# Dependence of the strain normal to the plane of TaW2N3 (P-6m2) on biaxial strain in the (0001) plane

The search determines the biaxial strain in the (0001) plane at which the strain normal to the plane of TaW2N3 (P-6m2) reaches -1.31 % to within 0.10 %, using PBE calculations in GPAW 26.7.0. Values exist only at -2, -1, +1 and +2 %, with no intermediate settings.

Run one, at +1 %, gives -0.66 %. The value so far is too high. Since a crystal that is stretched in a plane usually gets thinner across it, the next run uses +2 %, which gives -1.32 %. The result matches the target of -1.31 % within the tolerance, so the search ends after two runs. The exact target of -1.31 % corresponds, by interpolation, to about +1.98 %.